### Search for a specified density among crystals of space group Cc

This memo describes a search among 9 crystals of space group Cc for one with a density of 4.4 g/cm³, within 0.1 g/cm³. Candidates are calculated one by one with PBEsol in VASP. Each candidate is listed below together with its known mean atomic mass.

```
candidate	mean atomic mass (u)
Al3AsP2	36.3
WMoN2	77.0
Si3Sn3N8	39.5
LiNbSO2	32.8
GaB2Sb3	76.1
GaAuS3	72.6
Ag2GeTe3	111.9
LiSbSeS	59.9
AgHgAsS3	79.9
```

Within crystals of space group Cc, earlier results show a higher density for most of those with a higher mean atomic mass. This serves as a guide in choosing among the candidates.

1. Starting with GaAuS3, the calculation yields a density of 6.1 g/cm³.
2. With the result too high, a candidate with a lower mean atomic mass is selected, namely Si3Sn3N8 at 39.5 u. It yields 4.9 g/cm³.
3. To lower the result, the next crystal has a lower mean atomic mass: Al3AsP2, at 36.3 u. Its calculation gives 2.8 g/cm³.

After three runs, no untried candidate lies within the expected range of mean atomic mass, which runs from 36.3 u to 39.5 u. The nearest value recorded was 4.9 g/cm³, for Si3Sn3N8. The search therefore ends here without a result.